This entry documents a search among 11 crystals of space group P4mm for a maximum zone-centre phonon frequency without LO shift of 328.57 cm⁻¹ (tolerance 10.00 cm⁻¹), evaluating candidates individually with PET-OMat-S in UPET.

The mean atomic mass, known for all candidates, is given in the table below.

| candidate | mean atomic mass (u) |
|---|---|
| TiVMnCu | 54.3 |
| TiCuIrW | 121.9 |
| CsSrAl7Ge | 48.2 |
| MnAlNiPd | 61.8 |
| TaNbCr2N2 | 67.6 |
| MnCoNi3Pd3 | 76.2 |
| TaAlRhRu | 103.0 |
| TiAlWMo | 88.7 |
| FeNiPtW | 123.4 |
| CrTeO6 | 34.4 |
| TaAlCoCu | 82.6 |

The search draws on a tendency seen in earlier results for crystals of space group P4mm, where those with a higher mean atomic mass mostly have a lower maximum zone-centre phonon frequency without LO shift. Calculated first, FeNiPtW has a maximum zone-centre phonon frequency without LO shift of 239.62 cm⁻¹. Since the result is below target, TaAlRhRu is chosen for its lower mean atomic mass of 103.0 u. It gives 329.57 cm⁻¹. With this result the target of 328.57 cm⁻¹ is met within the tolerance, and this crystal is therefore the answer.